Among 12 crystals of three elements, the search looks for one with an effective electron mass of 0.42 mₑ (within 0.02 mₑ). Each candidate is calculated separately with PBE+D3(BJ) in CP2K 2026.2. The geometries were not relaxed with the method used for the values here, but with PBEsol. Listed below is the minimum direct gap for each candidate, known from calculations carried out earlier.

| candidate | minimum direct gap (eV) |
|---|---|
| Si3Ge3N8 (P-6) | 3.452 |
| LuGaO3 (C2/m) | 2.875 |
| CdSe2O5 (C2/c) | 3.212 |
| Li5AsO (F-43m) | 0.425 |
| SnSiO4 (C2) | 3.175 |
| Mg3Se2S (Cmc2_1) | 2.692 |
| Zn2HgSe3 (Imm2) | 0.377 |
| RbLiF2 (C2/c) | 6.550 |
| Ga5As4P (R3m) | 0.630 |
| Mg2AsI (R3m) | 0.698 |
| MgAl2O4 (spinel) | 5.263 |
| Sr2ZnN2 (I4/mmm) | 0.834 |

Among crystals of three elements, earlier results suggest that a larger minimum direct gap mostly goes with a larger effective electron mass. The search uses this to choose the next candidate.

Mg2AsI is calculated first, with a result of 0.14 mₑ. That is below the target. The next candidate therefore has a larger minimum direct gap: LuGaO3, at 2.875 eV, which gives 0.35 mₑ. A linear estimate from the last two results places the target near a minimum direct gap of 3.601 eV. The closest remaining candidate is Si3Ge3N8, at 3.452 eV. It gives 0.41 mₑ. This crystal meets the target of 0.42 mₑ, which ends the search.